Goal: find the biaxial strain in the (100) plane at which TaNbNi6 (Pmm2) has a strain normal to the plane of −0.6 %, within 0.1 %. We use PBE calculations in VASP. The data set covers -1.5, -0.75, +0.75 and +1.5 % and no other settings.

At +1.5 %, the first run gives −1.1 %. The current value is too low. The next setting is +0.75 %, because a crystal that is stretched in a plane usually gets thinner across it. The result is −0.6 %. This matches the target of −0.6 % within the tolerance. The search stops after two runs.